The task was to find, among 14 crystals of two elements, one whose phonon-limited resistivity at 300 K was 22.7 μΩ cm within 0.8 μΩ cm. Candidates were calculated one at a time with PBEsol in the unnamed code.

Values of Drude plasma energy for all candidates were already available from earlier calculations:

| candidate | structure | Drude plasma energy (eV) |
|---|---|---|
| InAg5 | P-62m | 7.61 |
| Ta3Ru | Fm-3m | 5.87 |
| TaPd | P4/nmm | 4.93 |
| InPd5 | P-62m | 4.66 |
| CuPd | R-3m | 6.69 |
| Hf2N | Pnnm | 3.95 |
| AgAu | Pmma | 8.02 |
| Ta3Nb | Fm-3m | 9.04 |
| Ta3Mo | Fm-3m | 8.53 |
| AuRh | P4/nmm | 4.85 |
| Nb2Mo | I4/mmm | 7.80 |
| AuPd | R-3m | 6.12 |
| Au2Sn | I4/mmm | 7.29 |
| Zr2N | Pnnm | 4.01 |

Among crystals of two elements, earlier results had shown that the phonon-limited resistivity at 300 K was mostly lower where the Drude plasma energy was higher. We used this to pick candidates. First, Ta3Ru was calculated and gave 8.6 μΩ cm. Too low: the next choice was Hf2N, whose Drude plasma energy was lower at 3.95 eV. The result was 28.0 μΩ cm. From a straight line through the two latest results, the target lay near a Drude plasma energy of 4.47 eV. We took InPd5, at 4.66 eV, and obtained 10.5 μΩ cm. A straight line through the last two results put the target at a Drude plasma energy of about 4.17 eV. Of those left, Zr2N came nearest, at 4.01 eV, and gave 23.1 μΩ cm. With this result the crystal was identified, and the search was complete.